Matching a target bulk modulus within a set of crystals that contain zirconium

Which of 9 crystals that contain zirconium has a bulk modulus of 93 GPa, within 3 GPa? We calculate the bulk modulus with PBEsol in the unnamed code, one candidate after another. Earlier calculations give the volume per atom of each candidate, as the following table lists.

| candidate | structure | volume per atom (Å³) |
|---|---|---|
| ZrSi2 | Cmcm | 16.3 |
| ZrSiS | P4/nmm | 16.6 |
| Zr2InN | P6_3/mmc | 17.0 |
| ZrN | rock salt | 11.8 |
| SrZrO3 | cubic perovskite | 14.1 |
| ZrSnTe | P4/nmm | 23.7 |
| ZrRu | CsCl type | 16.9 |
| SrZrO3 | P4mm | 14.2 |
| ZrSiO | P4/nmm | 13.0 |

Earlier results establish a rule that holds for crystals that contain zirconium: as the volume per atom rises, the bulk modulus mostly falls. This rule steers the search.

1. We calculate SrZrO3 (P4mm) first and obtain 144 GPa.
2. Since the result is too high, the next candidate has a larger volume per atom. We choose ZrRu (16.9 Å³) and obtain 199 GPa.
3. The rule of thumb fails for ZrRu, whose result moves away from the target. Other factors besides the volume per atom play a part. To bring the result down, we take a crystal with a larger volume per atom, namely ZrSnTe at 23.7 Å³. Its result is 93 GPa.

This crystal is the one the search looks for, so it ends here.